Question: at which biaxial strain in the (0001) plane does the band gap of MgH2O2 (P-3m1) reach 4.503 eV, within 0.010 eV? Calculations with PBE+D3 in GPAW answer it. The crystal structures were relaxed beforehand with a different method, PBE+D3(BJ). The calculations can be done at 0, +1, +2 and +3 % and at no other setting.

At 0 %, the first run gives 4.584 eV. A value that is too high at an end setting leaves one direction open. The search takes that direction. +1 % gives 4.505 eV. The target was 4.503 eV. This result is within the tolerance, so the search ends.